The aim is to find, among 12 crystals of space group P2_1/m, a crystal whose mean nearest-neighbour distance equals 1.9794 Å to within 0.0500 Å. Candidates are evaluated successively by PET-OMAD-S+D3(BJ) calculations with UPET. The mean atomic mass of each candidate, already known, is listed below.

| candidate | mean atomic mass (u) |
|---|---|
| HfSnO4 | 60.2 |
| Ag2CO3 | 46.0 |
| Hf2GeN4 | 69.4 |
| Si2GeN4 | 26.4 |
| BaCSNCl | 46.2 |
| Ge2SiN4 | 32.8 |
| NaHS | 18.7 |
| K4I2BrCl | 65.7 |
| V2O5 | 26.0 |
| ScSbTe2Se | 100.2 |
| Cs2HfS3 | 90.1 |
| BiSbTe2Se | 133.0 |

The choice of the next candidate is informed by earlier results for crystals of space group P2_1/m, in which the mean nearest-neighbour distance tends to be larger where the mean atomic mass is higher.

We begin with Si2GeN4, for which the mean nearest-neighbour distance comes out as 1.7427 Å.

The result being too low, the search proceeds to Ag2CO3, whose mean atomic mass of 46.0 u is higher. It returns 1.5883 Å.

Contrary to the rule of thumb, Ag2CO3 moved the result away from the target. Evidently the mean atomic mass does not account for everything, and the search goes on. With the result too low, Hf2GeN4 is selected for its higher mean atomic mass (69.4 u). Its calculated value is 1.9349 Å.

This crystal is therefore the one sought, and the search ends after three runs.